# Screening crystals that contain europium for a wanted value of the bulk modulus

Out of 11 crystals that contain europium we seek one whose bulk modulus is 48.7 GPa to within 5.0 GPa, computing the bulk modulus for one candidate at a time with MACE-MPA-0 in MACE.

The formation energy of each candidate is known from earlier calculations and is listed in the table below.

| candidate | formation energy (eV/atom) |
|---|---|
| SrEuTi2O6 (P4/mmm) | -3.295 |
| EuAl2GaAs (P3m1) | -0.431 |
| Eu2MgO3 (Immm) | -2.736 |
| EuLu3Cd2Hg2 (P-4m2) | -0.382 |
| EuGdO2 (R3m) | -2.936 |
| Eu2Al3In (R-3m) | -0.396 |
| BaEuTi2O6 (P4/mmm) | -3.262 |
| EuZn2AsP (P3m1) | -0.717 |
| CaEu (WC type) | 0.004 |
| Eu2ZrTiO6 (P4/mmm) | -3.278 |
| EuYAl6Ru4 (P6/mmm) | -0.518 |

In earlier results for crystals that contain europium, those with a higher formation energy mostly had a lower bulk modulus. This trend is used to decide which candidate to try next. We start with BaEuTi2O6. Its bulk modulus comes out as 175.1 GPa. Because the last result exceeds the target, CaEu is taken next for its higher formation energy of 0.004 eV/atom. Its result is 15.2 GPa. A straight line through the last two results puts the target at a formation energy of about -0.680 eV/atom. Of the remaining candidates, EuZn2AsP comes nearest (-0.717 eV/atom), and it gives 62.2 GPa. From the last two points, a straight line suggests a formation energy of about -0.510 eV/atom. Among those left, EuYAl6Ru4 is closest at -0.518 eV/atom. Its result is 117.2 GPa. This runs against the rule of thumb: the result for EuYAl6Ru4 lies further from the target. The formation energy is therefore not the only thing that matters, and the search proceeds. Since the value is too high, the next crystal should have a higher formation energy. The choice is Eu2Al3In, at -0.396 eV/atom, and it yields 45.8 GPa. The deviation is within the tolerance. The crystal sought has therefore been found after five runs.